Calculations with rVV10 in Quantum ESPRESSO are run on 11 crystals that contain aluminium in turn. The aim is a minimum direct gap of 3.40 eV. The tolerance is 0.10 eV. The calculations start from structures that had already been relaxed with PBEsol.

The following table lists the mean atomic mass of the candidates, which is already known.

\begin{tabular}{lrr}
\hline
candidate & structure & mean atomic mass (u) \\
\hline
ScAl2GaN4 & P-42m & 28 \\
Al5As2P3 & I-4m2 & 38 \\
Sc6AlInN8 & P-42m & 33 \\
YScAl2N4 & P-42m & 30 \\
LaAlO3 & Imma & 43 \\
AlGaIn2S6 & P-6m2 & 52 \\
Al2Se3 & R-3c & 58 \\
AlGa3O6 & Cm & 33 \\
Al3In2As5 & I-4m2 & 69 \\
Al2CS & R3m & 25 \\
Al2O3 & R-3c & 20 \\
\hline
\end{tabular}

Earlier results for crystals that contain aluminium show that those with a higher mean atomic mass mostly have a smaller minimum direct gap. This guides the choice of candidates. The first candidate is AlGa3O6. Its minimum direct gap comes out as 2.71 eV. The value falls short of the target. A crystal with a lower mean atomic mass is chosen next: ScAl2GaN4, at 28 u. It gives 3.37 eV. The sought crystal has been found. No further candidates are checked.